Among 12 crystals that contain zinc, I look for one with a band gap of 2.786 eV, within 0.100 eV, calculating one candidate at a time with r2SCAN in VASP. For the structures, I rely on relaxations done with PBE before the present calculations.

Each candidate's mean atomic mass, already known beforehand, is in the table below.

| candidate | mean atomic mass (u) |
|---|---|
| Zn4Te3Se (R3m) | 90.41 |
| ZnPdPb2O6 (R3) | 68.22 |
| ZnCd5SeS5 (P3m1) | 72.23 |
| Zn2Ag3 (R-3m) | 90.87 |
| Mg2ZnO3 (C2/m) | 27.00 |
| Mg2ZnO3 (Immm) | 27.00 |
| ZnSnS2 (P4/mmm) | 62.05 |
| Zn4CdSe5 (R3m) | 76.88 |
| V2ZnCdO7 (C2) | 35.61 |
| ZnCd3O4 (P-43m) | 58.33 |
| Mg3ZnSe2S2 (I4/mmm) | 45.04 |
| ScZn2CuSe4 (I-42m) | 69.39 |

I let earlier results for crystals that contain zinc guide the choice. In those, the band gap is mostly smaller where the mean atomic mass is higher. I start with ZnCd3O4, which gives 0.185 eV. Since the result lies below the target, I pick Mg2ZnO3 (C2/m), whose mean atomic mass is lower at 27.00 u. It gives 3.568 eV. From the last two results, a straight line gives about 34.24 u for the mean atomic mass. I take V2ZnCdO7 (35.61 u), the nearest candidate left, and get 2.756 eV. It falls within the tolerance, so this crystal is the one, found after three runs.